Find one of 13 crystals that contain selenium whose band gap is 2.024 eV, within 0.080 eV. You compute the candidates one after another using PBEsol in FLEUR. Before these calculations, another method, r2SCAN, relaxed the structures. For each candidate you already know the mean atomic mass, as listed here.

| candidate | structure | mean atomic mass (u) |
|---|---|---|
| Sn2SeO3 | R-3m | 60.7 |
| GeSb2Se4 | I-4m2 | 90.3 |
| SrGeSe3 | cubic perovskite | 79.4 |
| SrMgSe2 | P4/mmm | 67.5 |
| K2Se | antifluorite | 52.4 |
| PbSe | CsCl type | 143.1 |
| HgPb2Te2Se | I4/mmm | 158.2 |
| Zn3CdTe2Se2 | P3m1 | 90.2 |
| MgSe | zinc blende | 51.6 |
| CaSe | rock salt | 59.5 |
| Zn2BeSe2S | P3m1 | 55.0 |
| InAgSe2 | R-3m | 95.2 |
| Pb3Se2S | P-3m1 | 135.3 |

Among crystals that contain selenium, those with a higher mean atomic mass mostly have a smaller band gap in earlier results, and this guides our choice.

The search begins with HgPb2Te2Se. The calculation yields a band gap of 0.000 eV. To raise the value, you take SrGeSe3, with a lower mean atomic mass (79.4 u), and obtain 0.000 eV. Too low, so you choose MgSe, whose mean atomic mass is lower at 51.6 u. The calculation gives 2.518 eV. A straight line through the two latest results reaches the target at a mean atomic mass of about 57.1 u. The best match left is Zn2BeSe2S (55.0 u), and it yields 1.829 eV. That is too low, so the next candidate has a lower mean atomic mass: K2Se, with 52.4 u. It gives 2.052 eV. The value is close enough to 2.024 eV, so this crystal is the answer.